### Finding the biaxial strain in the (001) plane that gives TiO2 (I4_1/amd) a target band gap

The task was to determine at which biaxial strain in the (001) plane TiO2 (I4_1/amd) has a band gap of 2.586 eV to within 0.020 eV. I answered it with r2SCAN runs in VASP. The available settings are limited to -3, -2, -1 and 0 %, and I have no runs at any other value.

Starting point: 0 %, result 2.486 eV.

Because the first result was too low at the extreme setting, only one side of the range is left to search. I took -1 % next and obtained 2.592 eV. The result lies within the tolerance of the target, so no further runs are needed.